### Finding the biaxial strain in the (0001) plane that sets the volume per atom of InHg (R-3m)

This search finds the biaxial strain in the (0001) plane for which the volume per atom of InHg (R-3m) equals 27.15 Å³ within 0.02 Å³. Calculations: PBE, VASP. Calculations exist for -2.25, -1.5, -0.75 and 0 % and for no other settings.

First run: 0 %, giving 27.34 Å³. So far the result is too high. We know that stretching a crystal usually gives it more volume. This points to -1.5 %, which gives 26.98 Å³. From the last two runs, a straight line hits the target at roughly -0.79 %. At -0.75 %, the closest setting, the result is 27.14 Å³. The value is close enough. The search ends after three runs.